We search 9 crystals that contain silicon for a density of 5.4 g/cm³ within 0.3 g/cm³, running PBEsol in GPAW on one candidate after another.

Each candidate's mean atomic mass is already known and appears below.

\begin{tabular}{lr}
\hline
candidate & mean atomic mass (u) \\
\hline
TiSi3O8 (P3m1) & 22 \\
CoIrSiGe (Pmn2\_1) & 88 \\
ZrSiGe4Sn2 (Pm) & 81 \\
NiSi2P3 (Imm2) & 35 \\
Pt8Si7Ge (Pm) & 114 \\
Fe6Si (R-3m) & 52 \\
SiSn (Cc) & 73 \\
SiGeO4 (P-42\_1m) & 27 \\
CuAgHgSiS4 (I-4) & 66 \\
\hline
\end{tabular}

Among crystals that contain silicon, those with a higher mean atomic mass mostly have a higher density, according to earlier results. We use this to choose the next candidate.

1. The search begins with Fe6Si. Its density comes out at 7.9 g/cm³.
2. To bring the value down, we pick a crystal with a lower mean atomic mass, SiGeO4 at 27 u. It gives 5.2 g/cm³.

This crystal meets the target of 5.4 g/cm³, so the search ends after two runs.